The biaxial strain in the (001) plane that gives NiSb2 (Pnnm) a chosen in-plane stress

For NiSb2 (Pnnm), the aim is to locate the biaxial strain in the (001) plane at which the in-plane stress equals 2.61 GPa within 0.30 GPa. The runs below were done with PBE in SIESTA. For this question the available runs cover -2.4, -1.2, +1.2 and +2.4 % only.

The opening run is made at −2.4 % and comes out at −4.12 GPa.

The value so far is too low, and since more stretching needs more tensile stress, the next setting to try is −1.2 %, which gives −1.91 GPa.

A straight line through the last two runs reaches the target at about +1.3 %. The nearest available setting is +1.2 %, which gives 1.49 GPa.

A linear estimate from the last two results puts the target near +2.0 %, so the next run is at +2.4 %, the closest setting available, and gives 2.61 GPa.

The result lies within the allowed deviation from the target, so the search ends after four runs.